### Search among crystals that contain germanium for a given effective electron mass

Among 12 crystals that contain germanium, one with an effective electron mass of 0.58 mₑ, within 0.01 mₑ, is sought. Each candidate gets its own PBEsol calculation in VASP 6.6.1.

Earlier calculations give the minimum direct gap of every candidate:

| candidate | structure | minimum direct gap (eV) |
|---|---|---|
| HfSiGe2O8 | C2 | 4.3 |
| ZrHfGe2O8 | P2 | 3.1 |
| HfGeO4 | P-42_1m | 2.5 |
| Si3GeO8 | P2/m | 3.8 |
| CaMgGe | half-Heusler | 1.1 |
| TaAlGe2O6 | P4/mmm | 1.2 |
| GeC | R-3m | 1.7 |
| GePbSeS | Pmc2_1 | 0.9 |
| Li2GeSe3 | Imm2 | 0.7 |
| Ti2NiPtGe2 | R3m | 1.2 |
| SiGeSnN4 | I2_12_12_1 | 1.7 |
| Hf2GeSnO8 | Cmm2 | 2.5 |

Among crystals that contain germanium, a larger minimum direct gap has mostly gone with a larger effective electron mass in earlier results, so that guides which candidate to try. The first candidate is SiGeSnN4. Its effective electron mass comes out as 0.24 mₑ. To raise the result, the next crystal has a larger minimum direct gap: HfGeO4, at 2.5 eV. Its calculation gives 0.42 mₑ. The last two results give a linear estimate of about 3.2 eV for the minimum direct gap. Among the remaining crystals ZrHfGe2O8 is closest, at 3.1 eV. It gives 0.47 mₑ. Since the value is too low, Si3GeO8 is tried next for its larger minimum direct gap of 3.8 eV. It gives 0.46 mₑ. For Si3GeO8 the value moved away from the target, against the rule of thumb. The minimum direct gap alone does not decide, and the search continues. Since the value is too low, HfSiGe2O8 is tried next for its larger minimum direct gap of 4.3 eV. It gives 0.58 mₑ. Close enough to 0.58 mₑ, so this crystal is the one looked for.